At what biaxial strain in the (110) plane does the band gap of MgO (rock salt) reach 7.292 eV, to within 0.030 eV? We answer this with calculations using G0W0@PBEsol in VASP. Before these calculations, the structures were relaxed with a different method, PBEsol. The choice is restricted to -1, 0, +1 and +2 %, since these are the only settings at which a run can be made.

Our first calculation is made at +2 %. It gives 6.740 eV. An extreme setting was used first, and it produced a value below what we want. The search can only go one way from there. The next run, with 0 %, gives 7.236 eV. Right direction, not far enough. At -1 %, one step further, the result is 7.362 eV. The search ends without a match. Of the two neighbouring settings -1 % and 0 %, whose results enclose 7.292 eV, 0 % comes closest with 7.236 eV, though still outside the tolerance. If we draw a straight line between the two results, it meets the target at about -0.4 %.